Sought: the share of Zn replaced by Cd that gives ZnO (zinc blende) a bulk modulus of 129.7 GPa, within 2.0 GPa. All runs were made with PBE in the unnamed plane-wave code. No settings other than 0, 25, 50, 75 and 100 % were considered in the calculations.

The first run, at 100 %, gives 92.3 GPa. A value that was too low was obtained in the first run, which used one of the two extreme settings. The remaining candidates all lay on one side, and 75 % was taken next. The result was 100.4 GPa. Continuing in the same direction, a run at 50 % is made, as the last step fell short. It yields 108.8 GPa. Since the target was approached but not reached, the setting is moved further, to 25 %. This gives 118.3 GPa. The last step went the right way but not far enough, so 0 %, further on, is taken next. It gives 129.1 GPa. This value lies within the tolerance, so the search was concluded after five runs.